**A search among crystals of four elements for a wanted mean nearest-neighbour distance**

There are 14 crystals of four elements to choose from. The aim is a mean nearest-neighbour distance of 2.41 Å, within 0.03 Å. Candidates are calculated one after the other with SevenNet-l3i5 in SevenNet.

Below, the candidates appear with their known mean atomic mass.

| candidate | structure | mean atomic mass (u) |
|---|---|---|
| Y2ScInN4 | I4/mmm | 49.2 |
| KYMn2O6 | P-6m2 | 33.4 |
| LiTa2CuO6 | R3 | 52.8 |
| La2TiVS6 | Fm-3m | 56.9 |
| CaLaRu2O6 | Fm-3m | 47.7 |
| In2Ge2Te4S | Cm | 101.9 |
| Y4SbClO4 | C2/m | 57.7 |
| V2PtP2Br2 | C2/m | 74.1 |
| LaScAl2O6 | R32 | 33.4 |
| ScAl2GaO6 | R32 | 26.5 |
| Al3InPN3 | Pm | 33.6 |
| Mg4SiSnO8 | P3m1 | 26.6 |
| TiMo2SiC4 | P3m1 | 39.5 |
| Al6NiRh3Ru2 | Pmmm | 61.0 |

We draw on earlier results for crystals of four elements. In these, a higher mean atomic mass usually comes with a larger mean nearest-neighbour distance. The search is guided accordingly. The first candidate is ScAl2GaO6. Its mean nearest-neighbour distance comes out as 1.93 Å. The value is too low. A higher mean atomic mass is called for, so Y4SbClO4 comes next (57.7 u). The result is 2.42 Å. The result matches the target of 2.41 Å. This crystal is the one sought.